# Crystals of four elements with a prescribed maximum zone-centre phonon frequency without LO shift

Among 14 crystals of four elements, one with a maximum zone-centre phonon frequency without LO shift of 449 cm⁻¹, within 20 cm⁻¹, is sought. Candidates are calculated one at a time with PET-OMat-S in UPET 0.3.1.

Earlier calculations give the mean nearest-neighbour distance of each candidate, as listed in the table below.

```
candidate,mean nearest-neighbour distance (Å)
Ag2GePbS4 (C2/m),2.6694
BaTiFe2O6 (R3),2.0429
YSc4AlN6 (Cm),2.2122
TiTaNb2Ir8 (R3m),2.6652
Hf2TiWO8 (Cmm2),2.0292
Cd2Hg2TeS3 (P3m1),2.6088
Sr2AgPtAs2 (P-6m2),2.8106
HfTiCo4Si4 (Cmmm),2.3525
Co3IrSi3Ge (R3),2.3519
YSc3AlN5 (R3m),2.2410
RbKHo2S4 (C2/m),2.8809
LiFeC2O6 (R32),1.4693
Cd2GePbAs4 (I-4),2.5734
AlGa4Sb3As2 (R3m),2.5714
```

For crystals of four elements, earlier results show that a larger mean nearest-neighbour distance mostly goes with a lower maximum zone-centre phonon frequency without LO shift, and this guides the choice. The first candidate is BaTiFe2O6, with a maximum zone-centre phonon frequency without LO shift of 657 cm⁻¹. Since the result lies above the target, the next candidate should have a larger mean nearest-neighbour distance. The choice is YSc3AlN5 (2.2410 Å), giving 647 cm⁻¹. Since the result is too high, Cd2GePbAs4 is taken next, with its larger mean nearest-neighbour distance of 2.5734 Å. It gives 231 cm⁻¹. Drawn through the last two results, a straight line meets the target at a mean nearest-neighbour distance of about 2.3992 Å. Nearest among those left is HfTiCo4Si4, at 2.3525 Å. It yields 517 cm⁻¹. Too high. Moving to a larger mean nearest-neighbour distance, the next candidate is AlGa4Sb3As2 (2.5714 Å), which gives 321 cm⁻¹. The search ends here. Its guiding rule and the values found so far require a mean nearest-neighbour distance between 2.3525 Å and 2.5714 Å, a range that none of the untried candidates occupies. The closest value, 517 cm⁻¹, was found for HfTiCo4Si4.